**Tuning the lattice parameter c of Al2In3AsN4 (R3m) by share of N replaced by P**

At which share of N replaced by P does the lattice parameter c of Al2In3AsN4 (R3m) reach 14.73 Å, within 0.10 Å? Calculations with PET-OMAD-S in UPET 0.3.1 answer this. Calculations can be run at 0, 50, 87.5 and 100 % only.

At 87.5 % the result is 16.57 Å. This is too high, and one run does not show which way to go. A second run at 0 % gives 14.79 Å. This is within the tolerance. The search is complete after two runs.